Finding the pressure that gives Ca2OF2 (Cmmm) a set minimum direct gap

Search over pressure for Ca2OF2 (Cmmm): the minimum direct gap should come to 3.815 eV within 0.007 eV. Calculations: r2SCAN, GPAW. The available settings are 0, 1.5, 3 and 4.5 GPa, and no runs can be made at other values.

The first run, at 3 GPa, gives 3.923 eV. Above target. To find the direction, a second run at 0 GPa: 3.814 eV. This meets the target within the tolerance, and no further runs are needed. Interpolated, the setting for exactly 3.815 eV is about 0.03 GPa.